# Progress on adjusting biaxial strain in the (10-10) plane to bring the volume per atom of LaGaIn (P-6m2) to a target value

We want to find the biaxial strain in the (10-10) plane at which the volume per atom of LaGaIn (P-6m2) comes to 25.287 Å³, to within 0.050 Å³, using PBEsol calculations in VASP. Only the settings -1.5, -0.75, 0, +0.75 and +1.5 % are available for runs.

The first run, at -1.5 %, gives 25.174 Å³. Our current value was too low. Physics helps here: stretching a crystal usually gives it more volume. That fixes the side of the next setting, -0.75 %, and the run there gave 25.443 Å³. Settings -1.5 % and -0.75 % sit next to each other and their results enclose the target of 25.287 Å³. Neither is close enough to count. The nearer one is -1.5 %, which gave 25.174 Å³. Drawing a straight line between the two results, the target would be met at roughly -1.18 %.